Which of 10 crystals of three elements has a band gap of 1.536 eV, within 0.100 eV? We calculate the band gap with WC in GPAW 26.7.0, one candidate at a time. The geometry of each crystal was relaxed earlier, using PBE. Here is the mean atomic mass of each candidate. These values are already known.

<table>
<tr><th>candidate</th><th>mean atomic mass (u)</th></tr>
<tr><td>CuIrO3 (R-3c)</td><td>60.8</td></tr>
<tr><td>AlIn2As3 (I-4m2)</td><td>80.2</td></tr>
<tr><td>KSbS2 (R-3m)</td><td>56.2</td></tr>
<tr><td>Al2CdTe4 (I-4)</td><td>96.7</td></tr>
<tr><td>ZnCdTe2 (R-3m)</td><td>108.2</td></tr>
<tr><td>MgHgO2 (P3m1)</td><td>64.2</td></tr>
<tr><td>KNbO3 (Amm2)</td><td>36.0</td></tr>
<tr><td>Si3GeO8 (C2/m)</td><td>23.7</td></tr>
<tr><td>Ta2PbO6 (R3)</td><td>73.9</td></tr>
<tr><td>ZrHfN2 (P4/mmm)</td><td>74.4</td></tr>
</table>

Earlier results give us a rule of thumb for crystals of three elements. When the mean atomic mass is higher, the band gap is mostly smaller. This guides which candidate we try. We begin with Ta2PbO6 and get 2.962 eV. Too high. The next candidate should have a higher mean atomic mass. We choose Al2CdTe4, whose mean atomic mass is 96.7 u, and get 1.577 eV. That is close enough to 1.536 eV. This crystal is the one we wanted.